# Locating the strain along [100] under uniaxial stress that gives Co2Ni3Si10 (Immm) a chosen volume per atom

This brief seeks the strain along [100] under uniaxial stress that brings the volume per atom of Co2Ni3Si10 (Immm) to 12.714 Å³ within 0.020 Å³, using PBEsol in VASP 6.6.1. Only the following settings can be calculated: -3, -1.5, 0, +1.5 and +3 %.

Starting at 0 % gives 12.682 Å³. Current value: too low. As stretching a crystal usually gives it more volume, the search turns to +3 %, which returns 12.856 Å³. With the target bracketed by 0 % and +3 %, the next run is at +1.5 %, which gives 12.764 Å³. Between 0 % and +1.5 % the result crosses 12.714 Å³, but no available setting gets close enough. The nearer of the two is 0 % (12.682 Å³). A straight-line estimate places the target at about +0.6 %.